Which biaxial strain in the (0001) plane gives InGe2SbTe5 (P3m1) an in-plane stress of 0.74 GPa, within 0.20 GPa? Calculations with r2SCAN+rVV10, carried out in VASP, settle this. No settings other than -2.4, -1.2, +1.2 and +2.4 % can be run.

A first run at -2.4 % gives -1.74 GPa.

So far the value is too low. The relevant fact is that more stretching needs more tensile stress. Accordingly, +1.2 % is tried next. Its result is 0.84 GPa.

This result is within the tolerance. No further run is needed.